Let's find the thickness of a film with (100) faces at which the density of states near the Fermi level of WSi2 (I4/mmm) hits 0.579 states/eV per atom, within 0.020 states/eV per atom. We use VASP with r2SCAN+rVV10 for each run. These calculations use structures that were relaxed with a different method, PBE. Keep in mind that runs are possible only at 4.8, 6.5, 8.1 and 9.7 Å, and at no other setting.

We begin at 9.7 Å, which gives 0.492 states/eV per atom. Starting at the edge of the available settings gave a value below what we want. Nothing lies past that edge, so the search can only continue inward, with 6.5 Å. That run gives 0.686 states/eV per atom. Now the target is bracketed by 6.5 Å and 9.7 Å. The next run is at 8.1 Å, in between, and it gives 0.590 states/eV per atom. That is within the tolerance, and the search stops after three runs.